This memo tracks a search on Ag (fcc). The pressure is varied until the lattice parameter a is 4.022 Å within 0.003 Å. All runs use PBE+D3(BJ) in VASP. The calculations cover 0, 1.5, 3, 4.5 and 6 GPa. No other settings are available.

The first run is at 6 GPa. It gives 4.006 Å. Current result: too low. From physics, pressure usually shortens the lattice parameters. So the search moves to 3 GPa. Result: 4.036 Å. By a straight line through the last two results, the target lies at about 4.4 GPa. Closest setting: 4.5 GPa. It gives 4.020 Å. This falls within the tolerance, and the search is done.

The table gives every run described above, in order of execution.

```
pressure (GPa),a (Å)
6,4.006
3,4.036
4.5,4.020
```